### Screening films that contain fluorine for a target ionisation energy

Task: find which of 13 films that contain fluorine has an ionisation energy of 6.955 eV, within 0.100 eV. Ionisation energy is calculated one candidate at a time with PBE in GPAW.

The mean nearest-neighbour distance of each candidate is known from earlier calculations and is listed below.

```
candidate      crystal structure    film  mean nearest-neighbour distance (Å)
KNaGeF6(110)               F-43m  11.7 Å                                1.980
PdPtF8(100)                   C2   6.7 Å                                1.908
Na2ClF(110)               P4/mmm  13.3 Å                                2.503
BaZnPF(100)               P4/nmm   6.3 Å                                2.478
K2TiF6(10-10)              P-3m1  10.1 Å                                2.080
SrF2(311)               fluorite  10.6 Å                                2.393
Cs2CdF4(001)              I4/mmm  22.3 Å                                2.487
CoNiF4(010)                 Cmmm  10.0 Å                                2.010
CaF2(010)                   Pnma   7.3 Å                                2.268
RbAlF4(100)               P4/mbm   5.2 Å                                1.961
YF3(010)                    Pnma   6.9 Å                                2.220
Al4As3F3(010)                 Cm   5.9 Å                                2.074
PtF4(110)                   Fdd2   6.8 Å                                1.919
```

In earlier results for films that contain fluorine, the mean nearest-neighbour distance and the ionisation energy mostly move in opposite directions. A candidate with a larger mean nearest-neighbour distance is therefore expected to have a lower ionisation energy.

The search starts with Cs2CdF4(001): ionisation energy is 5.497 eV. CaF2(010) follows, chosen for its smaller mean nearest-neighbour distance of 2.268 Å. Result: 7.969 eV. A straight-line estimate gives a mean nearest-neighbour distance of about 2.358 Å. Of the remaining candidates, SrF2(311) at 2.393 Å is nearest. Result: 6.917 eV. The result lies within the tolerance, so the search stops at this crystal.